Which of these 13 crystals of space group P31m has a band gap of 1.62 eV, within 0.20 eV? To find out, I calculate the band gap for one candidate at a time with LAK in VASP 6.6.1. The crystal structures were relaxed beforehand with a different method, PBEsol.

The table below gives the known mean atomic mass of each candidate.

```
candidate	mean atomic mass (u)
Al6SbAs3P2	48
Si3Ge2PbC6	42
Cd6Te3SeS2	100
ScAl3In2N6	37
Cd6Te3Se2S	104
Ge18SnC5	62
Cu6I3Br2F	78
Sr3Al6In2CdSb3	75
ZnCd5O6	60
Sc2Al3InN6	31
Mg5ZnO6	24
Al5GaN6	24
Fe2Co3Ni3Pd	63
```

Among crystals of space group P31m, a higher mean atomic mass has mostly gone with a smaller band gap in earlier results. That helped decide which candidate to try.

The first candidate was ScAl3In2N6, with a band gap of 2.92 eV. That is too high, so the next candidate has a higher mean atomic mass: ZnCd5O6, with 60 u. It gave 0.38 eV. From the two latest results, a straight line suggests a mean atomic mass of roughly 49 u. Among the remaining candidates, Al6SbAs3P2 is closest with 48 u. Its result was 2.27 eV. To answer your question: we did not find a match. The rule guiding the search, together with what we have computed, puts the mean atomic mass of the wanted crystal somewhere from 48 u to 60 u. None of the candidates we have not yet tried lies in that window. The nearest result was that of Al6SbAs3P2, with 2.27 eV.